The lattice parameter b of Ga5In3As8 (Cm) as a function of share of In replaced by Al: locating the target

For Ga5In3As8 (Cm), we are looking for the share of In replaced by Al that gives a lattice parameter b of 4.0995 Å within 0.0060 Å. Each run is a PBE calculation in VASP 6.6.1. For now, the set of settings we can run is limited to 0, 33.3, 66.7 and 100 %.

The first run, at 0 %, gives 4.1774 Å.

A value that is too high from the very end of the range narrows things down to one side. Our next run therefore used 66.7 %, and it returned 4.1014 Å.

This is close enough to the target of 4.0995 Å, and we stop after two runs.